The aim is to find the biaxial strain in the (001) plane at which TaNb2C3 (Immm) has a maximum zone-centre phonon frequency without LO shift of 642.9 cm⁻¹, to within 0.4 cm⁻¹. Each run uses PET-OMAD-S in UPET. Only the settings -2, -1, 0, +1 and +2 % can be computed.

The first run, at 0 %, gives 641.3 cm⁻¹. The value is below the target, but the direction of change is not yet known. At −2 %, a second run gives 643.0 cm⁻¹.

The target was 642.9 cm⁻¹. This result is within the tolerance, so no further run is needed. By interpolation between the runs, the value of exactly 642.9 cm⁻¹ falls at about −1.88 %.